Screening films that contain oxygen for a target ionisation energy

To find a crystal among 15 films that contain oxygen with an ionisation energy of 3.93 eV (within 0.10 eV), candidates were calculated one after another at the PBE level using Quantum ESPRESSO 7.5.

The following table collects the mean nearest-neighbour distances of the candidates, which are known from earlier calculations.

| candidate | crystal structure | film | mean nearest-neighbour distance (Å) |
|---|---|---|---|
| ScInO3(0001) | R-3 | 9.7 Å | 2.076 |
| ZnBeO2(11-20) | P3m1 | 7.4 Å | 1.692 |
| ZrO2(001) | P2_1/c | 10.6 Å | 2.012 |
| MgSiO3(100) | C2/m | 15.6 Å | 1.786 |
| Bi2SeO2(101) | I4/mmm | 7.5 Å | 2.326 |
| NaNbO2(11-20) | P6_3/mmc | 7.4 Å | 2.103 |
| Mg2ZnO3(001) | Immm | 4.5 Å | 2.098 |
| KSClO3(001) | – | 7 Å, S at the surface | 1.793 |
| LaCuSO(11-20) | P-6m2 | 8.0 Å | 2.196 |
| MgSnO3(0001) | R-3 | 4.8 Å | 1.953 |
| CdSiO3(100) | C2/m | 6.7 Å | 1.767 |
| Ga3InO6(100) | – | 12 Å, In at the surface | 1.899 |
| In2O3(0001) | R-3c | 9.8 Å | 2.103 |
| SiO2(100) | – | 13 Å, O at the surface | 1.753 |
| HfAl2PbO6(11-20) | P-3m1 | 5.2 Å | 1.907 |

Among films that contain oxygen, a larger mean nearest-neighbour distance has mostly gone with a lower ionisation energy in earlier results, and the choice of candidates is guided by this. For the first candidate, CdSiO3(100), the calculation gives 6.97 eV. The value lies above the target, and the next candidate, NaNbO2(11-20), has a larger mean nearest-neighbour distance of 2.103 Å. It yields 2.60 eV. On a linear estimate from the two most recent results, the target corresponds to a mean nearest-neighbour distance near 2.001 Å. The closest remaining candidate is ZrO2(001), at 2.012 Å. Its result is 7.12 eV. A linear estimate from the last two results places the target near a mean nearest-neighbour distance of 2.076 Å. The closest remaining candidate is ScInO3(0001), with 2.076 Å. It gives 6.21 eV. With the result above the target, we turned to Mg2ZnO3(001), whose mean nearest-neighbour distance of 2.098 Å is larger, and found 3.93 eV. Since this lies within the tolerance, this crystal is the one that was looked for, and five runs were needed in all.